A mean nearest-neighbour distance of 2.4602 Å, to within 0.0500 Å, is sought among 14 crystals of three elements. One candidate at a time is calculated with PBE+D3(BJ) in ABINIT. The candidates are listed below together with their known mean atomic mass.

```json
[
  {"candidate": "K4ICl3", "structure": "Pm-3m", "mean atomic mass (u)": 49},
  {"candidate": "Sn2SeS3", "structure": "P3m1", "mean atomic mass (u)": 69},
  {"candidate": "SiPbP2", "structure": "R3m", "mean atomic mass (u)": 74},
  {"candidate": "InAlN2", "structure": "P3m1", "mean atomic mass (u)": 42},
  {"candidate": "In2TeSe", "structure": "R3m", "mean atomic mass (u)": 109},
  {"candidate": "Al2PN", "structure": "P-6m2", "mean atomic mass (u)": 25},
  {"candidate": "BaSiN2", "structure": "P3m1", "mean atomic mass (u)": 48},
  {"candidate": "Al4Se3S", "structure": "P3m1", "mean atomic mass (u)": 47},
  {"candidate": "AlAg2F5", "structure": "P4/mmm", "mean atomic mass (u)": 42},
  {"candidate": "Al2SeS", "structure": "P-3m1", "mean atomic mass (u)": 41},
  {"candidate": "SnSeS", "structure": "Cc", "mean atomic mass (u)": 77},
  {"candidate": "Cs2SiF6", "structure": "Fm-3m", "mean atomic mass (u)": 45},
  {"candidate": "GaCuO2", "structure": "P4mm", "mean atomic mass (u)": 41},
  {"candidate": "K2ICl", "structure": "P4/mmm", "mean atomic mass (u)": 60}
]
```

For crystals of three elements, a larger mean nearest-neighbour distance has mostly been found together with a higher mean atomic mass in earlier results, and candidates are chosen on this basis. The first crystal calculated is BaSiN2, with a mean nearest-neighbour distance of 1.9263 Å. The value falls short of the target. Next, SiPbP2 is chosen for its higher mean atomic mass (74 u), and 2.3424 Å is obtained. By a straight line through the last two points, the target lies near a mean atomic mass of 81 u. SnSeS, with 77 u, comes closest and gives 2.4731 Å. The crystal looked for is thus identified, its result matching the target of 2.4602 Å.